## Finding the strain along [001] under uniaxial stress that gives VPt (Pmma) a chosen maximum zone-centre phonon frequency without LO shift

We want the maximum zone-centre phonon frequency without LO shift of VPt (Pmma) at 275.59 cm⁻¹, within 3.00 cm⁻¹. Calculations with MEAM in LAMMPS tell us which strain along [001] under uniaxial stress achieves this. We treat the settings as a discrete list: 0, +1.5, +3 and +4.5 %. A run at any value outside this list is not possible.

We start with +3 % and obtain 284.32 cm⁻¹. The result is above the target. To find the direction, we run at +1.5 % as well, and obtain 293.58 cm⁻¹. We fit a straight line to the last two runs and read off about +4.4 %. The run at +4.5 %, nearest to that, gives 276.68 cm⁻¹. We are now within the tolerance, so no further run is needed. The search takes three runs in total.